The task is to find the strain along [0001] under uniaxial stress at which Zr2Hf2C3N (R3m) has a mean nearest-neighbour distance of 2.292 Å, to within 0.001 Å. I use PBEsol in Quantum ESPRESSO for the runs. Calculations can be run at 0, +1, +2 and +3 %, but not at values in between or beyond these.

I start at 0 %, which gives 2.281 Å. So far the result has been too low. Stretching a crystal usually moves its atoms apart, which is why I chose +2 % for the next run. The result was 2.288 Å. A straight line through the last two runs reaches the target at about +3.1 %. The nearest available setting is +3 %, which gives 2.292 Å. The search is complete after three runs, as the result falls within the tolerance.